Using Quantum ESPRESSO and PBEsol, we sought the pressure at which the mean nearest-neighbour distance of HfCoSi (half-Heusler) comes to 2.43 Å, with a tolerance of 0.01 Å. Runs are available only at 0, 3, 6 and 12 GPa.

First result: 2.48 Å, at 0 GPa. The value so far is too high. Since pressure usually brings the atoms closer together, the next setting is 3 GPa, which gives 2.46 Å. A linear estimate from the last two runs puts the target at about 7.5 GPa, so we run the closest setting, 6 GPa, and get 2.45 Å. From a straight line through the last two runs, the estimate is 12.0 GPa. The run at 12 GPa, nearest to it, gives 2.43 Å. The result is within tolerance, which ends the search after four runs.